**Targeting a prescribed lattice parameter a of Al (fcc) via the share of Al replaced by In**

Objective: the share of Al replaced by In at which Al (fcc) has a lattice parameter a of 4.599 Å, to within 0.030 Å. Method: MACE-MPA-0 as implemented in MACE. Calculations are available only at the following settings: 0, 25, 50 and 75 %.

Starting at 25 %, the calculation returns 4.224 Å. Too low. To determine the trend, a second run is made at 75 %, yielding 4.616 Å. This meets the target of 4.599 Å within tolerance, and the search stops. Interpolating between the calculated points, 4.599 Å is reached at about 72.8 %.